## Finding the pressure that gives SrWO4 (I4_1/a) a desired lattice parameter c

The question here is at which pressure the lattice parameter c of SrWO4 (I4_1/a) reaches 11.44 Å, within 0.03 Å. Calculations with PBEsol in VASP 6.6.1 are used to answer it. Calculations are available only at the following settings: 0, 2, 4, 6 and 8 GPa.

A first calculation at 0 GPa yields 11.84 Å. With the result too high, we can rely on a simple physical fact: pressure usually shortens the lattice parameters. The setting that this suggests next is 2 GPa, and it gives 11.70 Å.

Following a straight line through the previous two results leads to about 5.7 GPa, so the next run is at 6 GPa. It gives 11.45 Å. Since this agrees with 11.44 Å within the tolerance, the search is complete after three runs.